Finding the thickness of a film with (001) faces that gives Ti2NbCN2 (Immm) a chosen work function

The goal is to find the thickness of a film with (001) faces that gives Ti2NbCN2 (Immm) a work function of 3.085 eV, within 0.007 eV. Calculations with PBE in CP2K 2026.2 are used for this. These calculations start from structures that had already been relaxed with PBEsol. Results can be computed for 4.6, 9.1, 13.7 and 18.3 Å, but not for any other setting.

The first run, at 18.3 Å, gives 3.193 eV.
A value above the target at the end of the range leaves only one direction open. The run with 13.7 Å comes next and gives 3.156 eV.
The result is closer to the target, but not close enough. I continued in the same direction to 9.1 Å. There the result is 3.082 eV.
The target of 3.085 eV is met within the tolerance. The search took three runs.